# Screening crystals of space group P4mm by Fermi velocity

Goal of this workflow: among 9 crystals of space group P4mm, find one whose Fermi velocity is within 0.050 ×10⁵ m/s of 3.526 ×10⁵ m/s. The candidates are calculated one at a time in SIESTA 5.4.2 at the PBEsol level. Here is the mean nearest-neighbour distance for each candidate, as found in earlier calculations.

<table>
<tr><th>candidate</th><th>mean nearest-neighbour distance (Å)</th></tr>
<tr><td>TiNbCu2</td><td>2.57</td></tr>
<tr><td>NbAlRhRu</td><td>2.61</td></tr>
<tr><td>MnFeCoPt</td><td>2.49</td></tr>
<tr><td>TaAlRhRu</td><td>2.61</td></tr>
<tr><td>MnFeNiPd</td><td>2.52</td></tr>
<tr><td>ZnAlGe</td><td>2.65</td></tr>
<tr><td>ZrAlCuAg</td><td>2.67</td></tr>
<tr><td>MnCoPtRu</td><td>2.54</td></tr>
<tr><td>TiAlCuAg</td><td>2.63</td></tr>
</table>

Among crystals of space group P4mm, a larger mean nearest-neighbour distance has mostly gone with a higher Fermi velocity in earlier results, and the search uses this to choose candidates. Our first calculation is for TiNbCu2, with a result of 3.642 ×10⁵ m/s. That is too high, so we move to a crystal with a smaller mean nearest-neighbour distance: MnFeNiPd, at 2.52 Å. It gives 3.517 ×10⁵ m/s. MnFeNiPd comes out at 3.517 ×10⁵ m/s, close enough to 3.526 ×10⁵ m/s. That completes the search in two runs.